Finding a target minimum direct gap among crystals that contain selenium

Target: a minimum direct gap of 2.284 eV, within 0.100 eV, among 12 crystals that contain selenium. Calculations are MGGAC in VASP, one candidate per run. Geometries: relaxed earlier with r2SCAN, then kept fixed for these calculations. I list the known mean atomic mass of every candidate here:

```
candidate          mean atomic mass (u)
Pb3Te2Se (I4/mmm)                   159
BeCd4Se5 (I-4)                       85
Na2Al2SeS3 (C2)                      34
Al2Au2SeS3 (C2)                      78
Cd5Se4S (R3m)                        91
Mg4BeSe5 (I-4)                       50
Zn4BeSe5 (I-4)                       67
MgCd2Se3 (P3m1)                      81
Mg2GeSnSe6 (R3)                      71
Ge3Se4O2 (P1)                        63
Ge3Te2Se (I4/mmm)                    92
Zn5Se4S (R3m)                        67
```

Among crystals that contain selenium, a higher mean atomic mass has mostly gone with a smaller minimum direct gap in earlier results, so I let that guide the choice. Candidate 1 is Ge3Te2Se. Result: 0.192 eV. That is too low, so next is a crystal with a lower mean atomic mass: Na2Al2SeS3, at 34 u. It gives 4.880 eV. Above target. Next candidate: Cd5Se4S, mean atomic mass 91 u, which is higher. It gives 1.756 eV. The linear estimate from the last two results is a mean atomic mass of about 81 u. The closest remaining candidate is MgCd2Se3, at 81 u, which gives 2.221 eV. That matches 2.284 eV within tolerance, so I have my crystal.